## Finding the pressure that gives BeSe (NiAs type) a chosen change in volume per atom

Using r2SCAN in the unnamed plane-wave code, we look for the pressure that brings the change in volume per atom of BeSe (NiAs type) to -5.622 %, with a tolerance of 0.300 %. The available settings are limited to 2, 4, 6 and 8 GPa.

Starting at 8 GPa, the result is -7.205 %. The first run already used a setting at one end of the range, and its result came out too low. That leaves only the settings on one side, so the next run uses 6 GPa, which gives -5.630 %. That does it: 6 GPa gives -5.630 %, close enough to the target of -5.622 %. In all, we made two runs.